This search targets a volume per atom of 5.927 Å³, within 0.005 Å³, for BC2N (P222_1). The variable is the strain along [001] under uniaxial stress, and MACE-MPA-0+D3(BJ) calculations in MACE supply each value. We restrict the runs to -1, 0, +1 and +2 %, and no intermediate settings are computed.

Starting at 0 %, we find 5.892 Å³. The current result is too low, and stretching a crystal usually gives it more volume. The next run therefore uses +2 % and yields 5.961 Å³. A straight line through the last two runs reaches the target at about +1.0 %. The nearest available setting is +1 %, and it gives 5.927 Å³. This meets the target of 5.927 Å³ within the tolerance, so no further runs are needed.